Matching a desired minimum direct gap within crystals of three elements

To find which of 10 crystals of three elements has a minimum direct gap of 1.38 eV within 0.07 eV, calculations with PBE+D3 in SIESTA 5.4.2 were carried out candidate by candidate. The structures used had been relaxed beforehand with LDA. The candidates are listed below together with their known mean atomic mass.

```json
[
  {"candidate": "Si3Ge3N8", "structure": "Imm2", "mean atomic mass (u)": 29.6},
  {"candidate": "Zn8SeS7", "structure": "P3m1", "mean atomic mass (u)": 51.7},
  {"candidate": "GaAl3As4", "structure": "R3m", "mean atomic mass (u)": 56.3},
  {"candidate": "Al3Ga4As7", "structure": "Cm", "mean atomic mass (u)": 63.2},
  {"candidate": "Cd8SeS7", "structure": "P3m1", "mean atomic mass (u)": 75.2},
  {"candidate": "Zn5Se2S3", "structure": "R3m", "mean atomic mass (u)": 58.1},
  {"candidate": "GaInO3", "structure": "R-3", "mean atomic mass (u)": 46.5},
  {"candidate": "GaPO4", "structure": "P3_121", "mean atomic mass (u)": 27.4},
  {"candidate": "NaLuS2", "structure": "R-3m", "mean atomic mass (u)": 65.5},
  {"candidate": "Mg8SeS7", "structure": "P3m1", "mean atomic mass (u)": 31.1}
]
```

For crystals of three elements, earlier results indicate that the minimum direct gap is mostly smaller where the mean atomic mass is higher. This was taken into account when the candidates were chosen.

First, Zn8SeS7 was calculated, yielding a minimum direct gap of 2.22 eV. Too high a result led to the choice of a crystal with a higher mean atomic mass, namely Al3Ga4As7 (63.2 u), which yielded 1.38 eV. This crystal is thus the one that was looked for, and no further candidates were calculated.